The question was which of these 8 crystals of space group P2/c that contain oxygen reaches a net spin moment per atom of 0.16 μB, give or take 0.03 μB. I worked through them one by one with r2SCAN in the unnamed code.

The table below lists the mean nearest-neighbour distance of each candidate, which I took from earlier calculations.

| candidate | mean nearest-neighbour distance (Å) |
|---|---|
| NbFeO4 | 1.919 |
| DyTaO4 | 1.976 |
| GdTaO4 | 1.982 |
| NbMnO4 | 1.919 |
| NbNiO4 | 1.888 |
| MnWO4 | 1.884 |
| NiWO4 | 1.874 |
| CuWO4 | 1.858 |

The choice was guided by earlier results on crystals of space group P2/c that contain oxygen: those with a larger mean nearest-neighbour distance mostly also have a larger net spin moment per atom. I began with NbMnO4 and found a net spin moment per atom of 0.67 μB. That was too high. I tried CuWO4 next, with a mean nearest-neighbour distance of 1.858 Å, which is smaller, and found 0.17 μB. That makes this the crystal I was after, matching 0.16 μB closely enough.